### Determination of the biaxial strain in the (0001) plane that gave LiNbO2 (P6_3/mmc) the wanted band gap

The task was to find the biaxial strain in the (0001) plane at which the band gap of LiNbO2 (P6_3/mmc) reached 2.304 eV, within 0.007 eV. This was determined with HSE06@PBE calculations in GPAW 26.7.0. The geometries used were taken from prior relaxations with PBE. No runs could be made outside the settings -1, -0.5, 0, +0.5 and +1 %.

The search started at -1 %, which gave 2.456 eV. Since the first run was already at the limit of the range and gave too high a value, the remaining settings all lay in one direction. 0 % was selected next. Result: 2.380 eV. A straight-line estimate through the last two results gave roughly +1.00 %. Rounded to the nearest available setting, +1 %, this yielded 2.309 eV. This was within the tolerance, and the search ended after three runs.